**Selection of a crystal with a given lattice parameter a from crystals of space group R3m that contain nitrogen**

Sought is a crystal among 9 crystals of space group R3m that contain nitrogen whose lattice parameter a is 3.6501 Å (within 0.0200 Å). Candidates are calculated one after the other with PBE+D3(BJ), using CP2K 2026.2. The mean atomic mass is already known for each candidate and is listed below.

| candidate | mean atomic mass (u) |
|---|---|
| ZnSiN2 | 30.4 |
| Ga2AsN | 57.1 |
| InBSbN | 65.3 |
| AlBAsN | 31.7 |
| InBPN | 42.7 |
| BaSiN2 | 48.4 |
| CaSnNCl | 52.1 |
| GaAlN2 | 31.2 |
| AlBSbN | 43.4 |

Among crystals of space group R3m that contain nitrogen, a higher mean atomic mass has mostly been found together with a larger lattice parameter a in earlier results. The choice of the next candidate was guided by this. First, AlBAsN is tried, giving 3.2466 Å. Too low a value is found, so the search moves to a higher mean atomic mass. For Ga2AsN, with 57.1 u, 3.6017 Å is obtained. The result is below the target. InBSbN, whose mean atomic mass is higher (65.3 u), is calculated next, and 3.6493 Å is obtained. The search is complete at this point. The crystal sought is this one, found after three runs.